### Which of the crystals of space group R-3m that contain nitrogen comes closest to the wanted mean nearest-neighbour distance

Which of 10 crystals of space group R-3m that contain nitrogen has a mean nearest-neighbour distance of 2.1161 Å, within 0.0100 Å? To find out, we calculate the mean nearest-neighbour distance for one candidate after another with r2SCAN+rVV10 in VASP.

Below, each candidate is shown with its mean atomic mass, known beforehand.

| candidate | mean atomic mass (u) |
|---|---|
| ZrGeN2 | 48 |
| TaV3N4 | 49 |
| ZrTi6N7 | 34 |
| Ta2N | 125 |
| Ba2N | 96 |
| Zr2Ti4NbN7 | 40 |
| NaN3 | 16 |
| MgTiN2 | 25 |
| TiWN2 | 65 |
| ZrNCl | 47 |

For crystals of space group R-3m that contain nitrogen, earlier results suggest that the mean atomic mass and the mean nearest-neighbour distance mostly rise together, so those with a higher mean atomic mass tend to have a larger mean nearest-neighbour distance. This guides the choice.

A first calculation for NaN3 gives a mean nearest-neighbour distance of 1.4997 Å. Below target. The next choice is Ba2N, with a higher mean atomic mass of 96 u. Its result is 2.7394 Å. A straight line through the last two results puts the target at a mean atomic mass of about 56 u. Of the remaining candidates, TaV3N4 comes nearest with 49 u, and it gives 2.0813 Å. Because the result is too low, we choose TiWN2 next, whose mean atomic mass of 65 u is higher. Its value is 2.1182 Å. With this result the search is complete, as this crystal is the one we set out to find.